# Searching crystals of space group I-4 that contain selenium for a target band gap

Which of 11 crystals of space group I-4 that contain selenium has a band gap of 0.4 eV, within 0.1 eV? The band gap is calculated for one candidate at a time with r2SCAN in VASP 6.6.1. The candidates and their known mean atomic masses:

| candidate | mean atomic mass (u) |
|---|---|
| LiGa2CuSe4 | 66 |
| Ga2CuAgSe4 | 78 |
| CdAg2SnSe4 | 95 |
| BeAg2SnSe4 | 82 |
| ZrZnCu2Se4 | 75 |
| Na2AlBSe4 | 50 |
| ZnHg4Te4Se | 146 |
| ZnCu2GeSe4 | 73 |
| MnCuAgSnSe4 | 83 |
| NaBeAgSnSe4 | 72 |
| CdCu2GeSe4 | 79 |

Earlier results for crystals of space group I-4 that contain selenium show that those with a higher mean atomic mass mostly have a smaller band gap. This guides the choice.

The first calculation, for LiGa2CuSe4, gives a band gap of 1.4 eV. Since the value exceeds the target, we pick CdAg2SnSe4, with a higher mean atomic mass of 95 u. Its result is 0.3 eV. This crystal is the one that was looked for, so the search ends after two runs.